**Locating a given shear modulus among crystals of space group Cm**

Calculations with PET-OMat-S in UPET are used to find, among 14 crystals of space group Cm, one whose shear modulus equals 42 GPa within 5 GPa. One candidate is calculated at a time. Earlier calculations give the following values of volume per atom for the candidates.

<table>
<tr><th>candidate</th><th>volume per atom (Å³)</th></tr>
<tr><td>Si5Ge3SnC3</td><td>16.39</td></tr>
<tr><td>TiWSnTe6</td><td>29.15</td></tr>
<tr><td>Hf3Nb3C2N4</td><td>11.56</td></tr>
<tr><td>TaNb2Al7Ni2</td><td>15.24</td></tr>
<tr><td>MgCd5Te5Se</td><td>34.82</td></tr>
<tr><td>W3Si5Ge</td><td>13.95</td></tr>
<tr><td>Hf2Pt2SeS7</td><td>21.77</td></tr>
<tr><td>IrTeS</td><td>21.02</td></tr>
<tr><td>Mg5HgTe5S</td><td>32.65</td></tr>
<tr><td>TiTa2Co8Ir</td><td>12.25</td></tr>
<tr><td>AlIn4AuAs5P</td><td>27.24</td></tr>
<tr><td>AlGa5As2P4</td><td>21.77</td></tr>
<tr><td>ZnCdHgS3</td><td>24.24</td></tr>
<tr><td>AlInB4P3N3</td><td>11.25</td></tr>
</table>

Earlier results for crystals of space group Cm show that those with a larger volume per atom mostly have a lower shear modulus. This guides the choice of the next candidate.

For Hf2Pt2SeS7, the first crystal calculated, the shear modulus is 23 GPa.

This result is too low. A crystal with a smaller volume per atom is therefore next. This is IrTeS, with a volume per atom of 21.02 Å³. It gives 42 GPa.

The search therefore ends with this crystal, having required two runs in total.